At which strain along [0001] under uniaxial stress does the volume per atom of HfNbCrN3 (P3m1) reach 10.12 Å³, within 0.01 Å³? I answer this with PBEsol calculations in VASP. I can run calculations only at the following settings: -1, 0, +1 and +2 %.

At 0 %, the result is 10.09 Å³.
So far the result is too low. Because stretching a crystal usually gives it more volume, the next run used +2 %. It gives 10.17 Å³.
From a straight line through the last two points, the target lies at roughly +0.7 %. I use +1 % and get 10.13 Å³.
This result lies within the tolerance of the target, and I stop after three runs.